Tuning the in-plane stress of CdSiN2 (R3m) by biaxial strain in the (0001) plane

I sought the biaxial strain in the (0001) plane at which the in-plane stress of CdSiN2 (R3m) comes to -2.97 GPa with a tolerance of 0.30 GPa, running r2SCAN calculations in VASP at several settings. The available data are limited to the settings -1, -0.5, +0.5 and +1 %.

The run at -0.5 %, with which I began, gives -1.49 GPa.

The value so far is too high. Since more stretching needs more tensile stress, I move to -1 %, which gives -3.04 GPa.

With this result inside the tolerance, no further runs are needed. The search took two runs.